Among 12 films that contain cadmium, a crystal with an electron affinity within 0.04 eV of 3.70 eV is sought. Each candidate is calculated in turn with r2SCAN, using the unnamed plane-wave code. Values of the band gap for all candidates were available from earlier calculations and are collected below.

\begin{tabular}{lrrr}
\hline
candidate & crystal structure & film & band gap (eV) \\
\hline
MgZn2Cd3O6(10-10) & P31m & 15.2 Å & 1.140 \\
Cd2SeS(100) & P4/nmm & 4.0 Å & 1.215 \\
Cd4HgTe4Se(100) & Imm2 & 6.8 Å & 1.653 \\
Mg2ZnCdO4(11-20) & P3m1 & 5.0 Å & 2.240 \\
MgZn2Cd2Te5(11-20) & R3m & 4.5 Å & 2.718 \\
CdTe(10-10) & wurtzite & 4.0 Å & 2.155 \\
Cd2Ge2BiAs3(110) & – & 8 Å, Bi at the surface & 0.544 \\
ScInCdO4(11-20) & R3m & 5.1 Å & 1.805 \\
Zn3Cd3TeSe3S2(10-10) & P31m & 18.9 Å & 1.830 \\
CdSe(110) & zinc blende & 4.4 Å & 2.277 \\
CdHgTeSe(11-20) & P3m1 & 9.1 Å & 1.305 \\
MgCdO2(10-10) & R-3m & 5.4 Å & 0.657 \\
\hline
\end{tabular}

Among films that contain cadmium, a larger band gap has mostly gone with a smaller electron affinity in earlier results, and the search uses this as a guide.

We start with MgZn2Cd2Te5(11-20), which gives 3.03 eV. The result falls short of the target. The next candidate therefore has a smaller band gap: ScInCdO4(11-20) (1.805 eV), which gives 3.73 eV. With a result inside the tolerance, this is the crystal sought, found after two runs.